**Crystals of space group I-4m2 that contain arsenic: search by formation energy**

This page follows a search among 8 crystals of space group I-4m2 that contain arsenic for a formation energy of -0.37 eV/atom, within 0.01 eV/atom. Each candidate gets its own PBE+D3 calculation in CP2K.

Earlier calculations give the mean nearest-neighbour distance for every candidate, as the following table shows.

| candidate | mean nearest-neighbour distance (Å) |
|---|---|
| AlGa2As2P | 2.429 |
| AlGa2SbAs2 | 2.523 |
| Al3Ga4SbAs6 | 2.497 |
| Al2GaAs2P | 2.430 |
| Al3Sb2As | 2.594 |
| Al3Ga4As6P | 2.456 |
| AlGa2BiAs2 | 2.543 |
| Al3Ga4BiAs6 | 2.503 |

Earlier results for crystals of space group I-4m2 that contain arsenic show that those with a larger mean nearest-neighbour distance mostly have a higher formation energy. We use this to guide the choice.

We begin with Al3Ga4BiAs6 and obtain a formation energy of -0.32 eV/atom. The result is too high. Next comes Al3Ga4As6P, whose mean nearest-neighbour distance is smaller at 2.456 Å, and it yields -0.45 eV/atom. Fitting a straight line to the last two results gives about 2.485 Å for the mean nearest-neighbour distance. The closest candidate left is Al3Ga4SbAs6 (2.497 Å), which yields -0.37 eV/atom. Al3Ga4SbAs6 meets the target with -0.37 eV/atom, after three runs.